To find the strain along [001] under uniaxial stress at which the transverse strain of Ni5Pt (Cmmm) comes to 0.825 % (within 0.080 %), I ran MEAM calculations in LAMMPS 22 Jul 2025. As for the grid, it covers -2, -1, +1 and +2 % and nothing in between, since no other settings could be run.

At +2 %, the first calculation comes out at -0.779 %. So far the result is too low, and a crystal that is stretched in one direction usually shrinks across it. That points to -1 %, and running it gave 0.398 %. Drawing a straight line through the last two points puts the target near -2.1 %. At -2 %, the closest setting available, the result is 0.807 %. With that, the target is met within tolerance and no further runs are needed.